The question here is which strain along [0001] under uniaxial stress gives Sc5Al2N7 (R-3m) a transverse strain of 0.342 %, within 0.030 %. It is answered by a series of PET-MAD-S 1.6 calculations in UPET 0.3.1. Calculations are available only at the settings -2, -1, +1 and +2 %.

At -1 %, the first calculation yields 0.162 %.

It is established that a crystal that is stretched in one direction usually shrinks across it. Since the value so far is too low, the search moved to -2 %, where the calculation gave 0.335 %.

This meets the target of 0.342 % within the tolerance, and the search concludes after two runs.